The question is at which strain along [100] under uniaxial stress the band gap of In2Si2O7 (C2/m) reaches 4.595 eV, within 0.006 eV. I answered it with calculations using HSE06@PBE in GPAW. The crystal structures had been relaxed with PBEsol before these calculations. As for the grid, it covers -2.4, -1.2, 0, +1.2 and +2.4 % and nothing in between, since no other settings could be run.

The first run, at 0 %, gives 4.696 eV. Since the value is too high and a single point gives no direction, I tried −2.4 % next, which gives 4.707 eV.

Wrong direction. Going to the other side, at +1.2 %, gives 4.681 eV. Continuing in the same direction to +2.4 % gives 4.592 eV. That is within tolerance of the target, so the search stops here.